The aim of this search is the biaxial strain in the (100) plane that brings the strain normal to the plane of In2SiGeO7 (Cm) to -0.739 % within 0.100 %. All runs use r2SCAN in the unnamed code. Runs are possible only at -1.5, -0.75, +0.75 and +1.5 %, so the answer has to come from these settings.

My first calculation was at +1.5 %. The result is -1.491 %. The value so far was too low. Since a crystal that is stretched in a plane usually gets thinner across it, I moved to +0.75 %, on the side this points to, and obtained -0.725 %. Since this is within the tolerance, no further runs were needed.